Using the unnamed code at the LDA level, we search for the thickness of a film with (11-20) faces at which the ionisation energy of Ga2AsP (R3m) equals 5.25 eV within 0.01 eV. The set of settings at which runs were possible comprises 3.9, 5.8, 7.8 and 9.7 Å and no others.

At 3.9 Å, the first result is 5.54 eV. A result that is too high at the outermost setting leaves only one direction open. The subsequent run therefore used 5.8 Å, for which the value was 5.36 eV. Moving further in the same direction, a run at 7.8 Å is performed, giving 5.30 eV. The result approached the target without attaining it, and the next setting, 9.7 Å, lies further on. It returns 5.26 eV. The result agrees with the target of 5.25 eV within the tolerance, which concludes the search.